Aim: the biaxial strain in the (001) plane that brings the band gap of Ge2N2O (Cmc2_1) to 2.737 eV, within 0.007 eV. Method: PBEsol in Quantum ESPRESSO 7.5. The protocol allows runs at -0.5, 0, +0.5 and +1 % and at no other settings.

Run 1 is at 0 %. It gives 2.782 eV.

The result exceeds the target. To see which way to move, I make a second run at +0.5 %, which gives 2.736 eV.

That meets the target of 2.737 eV within the tolerance, and the search ends after two runs.